Which of 8 crystals of space group P6_222 has a minimum direct gap of 3.663 eV, within 0.200 eV? To find out, we run HSE06@PBE calculations in GPAW 26.7.0, one candidate per run. Before any of these calculations, the crystal structures had been relaxed with PBEsol, which is another method. Each candidate comes with a known mean atomic mass:

| candidate | mean atomic mass (u) |
|---|---|
| LuPO4 | 45.0 |
| SnO2 | 50.2 |
| CaSeO4 | 30.5 |
| CaSO4 | 22.7 |
| SiS2 | 30.7 |
| GeS2 | 45.6 |
| ZnTe | 96.5 |
| CaTeO4 | 38.6 |

We can lean on earlier results here. For crystals of space group P6_222, a higher mean atomic mass mostly comes with a smaller minimum direct gap.

First up is CaSO4, at 7.698 eV.

The result exceeds the target, and the search turns to a higher mean atomic mass. The choice is SnO2, at 50.2 u, which yields 3.753 eV.

So this is the crystal we were looking for.